We want the volume per atom of InAg3 (Cu3Au type) at 19.04 Å³, within 0.02 Å³. Calculations with PBE in SIESTA tell us which biaxial strain in the (111) plane achieves this. We restrict the search to -0.8, 0, +0.8 and +1.6 %, since these are the only settings at which a run is possible.

Our first setting is 0 %. It gives 19.19 Å³. The value so far is too high. Since stretching a crystal usually gives it more volume, we move to -0.8 %, which gives 19.05 Å³. The result matches 19.04 Å³ within the tolerance, which ends the search.